Electron affinity of SrAgBiSe3 (P2_1/m) as a function of thickness of a film with (010) faces

Task: find the thickness of a film with (010) faces at which SrAgBiSe3 (P2_1/m) has an electron affinity of 3.175 eV (tolerance 0.030 eV). Method: HSE06, in the unnamed code. Restriction: the setting is limited to 4.2, 6.3, 8.4 and 10.4 Å.

At 6.3 Å, the first run gives 3.622 eV. Since the value is too high and one run cannot show the direction, the next run is at 8.4 Å. It gives 3.634 eV.

Away from the target, so the direction is reversed. Run at 4.2 Å: 3.186 eV. This is close enough to the target, and the search ends here after three runs.